At which share of As replaced by N does the longitudinal speed of sound of Ga3In2As5 (C2) come to 4.45 km/s, within 0.10 km/s? I answered this with PET-MAD-S 1.6 calculations in UPET. The available settings are 0, 40, 60, 80 and 100 %. No runs are possible between or beyond these values.

I started at 80 %, which gave 5.94 km/s. The result lies above the target, but one run says nothing about the direction, so I added a run at 40 %. That gave 5.03 km/s. Drawing a straight line through the last two results, I expected the target near 15 %. The closest setting I could use was 0 %, which gave 4.39 km/s. Since this lies within the tolerance, no further runs were needed. The search took three runs in total.